Finding the biaxial strain in the (0001) plane at which ScInN2 (P3m1) reaches a set static permittivity

For ScInN2 (P3m1), find the biaxial strain in the (0001) plane at which the static permittivity comes to 12.74 within 0.04. Each run is a calculation with PBEsol in the unnamed code. Results can be obtained for -3, -2, -1 and 0 %, and for no other settings.

Starting at 0 %, the result is 13.06. At the outermost setting the value was already too high. The remaining settings therefore all lie on one side, and -1 % comes next, giving 12.73. That result is close enough to the target of 12.74, and the search stops after two runs.